We look for a crystal among 12 crystals of space group Cmmm with a formation energy of -3.331 eV/atom. A result within 0.090 eV/atom counts. Each candidate is calculated on its own with PBEsol in Quantum ESPRESSO 7.5. For each candidate, the mean atomic mass is known in advance. The values are listed here.

```
candidate	mean atomic mass (u)
SrLaCu4Si4	59.3
TiNb	70.4
TaW	182.4
Ti3NbCo12	59.0
AlCo2Mo	60.2
NbCrO4	34.8
Hf3TiC4	78.9
Ga3Ni5	62.8
ZrTiN	51.0
HfTi3N4	47.3
Zr2GaInN4	52.9
RbKAl2F8	27.5
```

For crystals of space group Cmmm, earlier results show that the mean atomic mass and the formation energy mostly rise together. So a higher mean atomic mass points to a higher formation energy. I chose candidates with this in mind. The search begins with TiNb. Its formation energy is 0.029 eV/atom. The value is too high, so the next crystal needs a lower mean atomic mass. We try RbKAl2F8 (27.5 u) and get -3.364 eV/atom. The value is close enough to -3.331 eV/atom. This crystal is the answer.